Among 10 films with (010) faces, I searched for a minimum direct gap of 1.49 eV within 0.10 eV, running r2SCAN in VASP 6.6.1 for one candidate at a time.

For reference, here is the mean nearest-neighbour distance of every candidate, taken from earlier calculations:

```
candidate,crystal structure,film,mean nearest-neighbour distance (Å)
GaIn2P3(010),Imm2,12.1 Å,2.4300
Al3GaIn2As3P3(010),Cm,18.2 Å,2.4058
LaLuY2O6(010),Cm,3.6 Å,2.1422
Al3As2P(010),Imm2,6.0 Å,2.3925
Ga3InAs2P2(010),Cm,10.0 Å,2.3889
SrSO3(010),P2_1/m,10.5 Å,1.7290
TiO2(010),Pbca,4.6 Å,1.8264
TaTlS3(010),Pnma,3.5 Å,2.3996
SiGeO4(010),Cmmm,6.1 Å,1.7711
Al2AsN(010),Cm,8.9 Å,1.9991
```

Among films with (010) faces, a larger mean nearest-neighbour distance has mostly gone with a smaller minimum direct gap in earlier results, so the search uses that.

The calculated minimum direct gap of Al3As2P(010), the first candidate, is 0.78 eV.

The result is too low. LaLuY2O6(010), whose mean nearest-neighbour distance is 2.1422 Å and so smaller, gives 3.23 eV.

From a straight-line estimate the target should lie at a mean nearest-neighbour distance of about 2.3200 Å. Next is Ga3InAs2P2(010) (2.3889 Å), giving 1.40 eV.

This crystal meets the target within the tolerance. Total: three runs.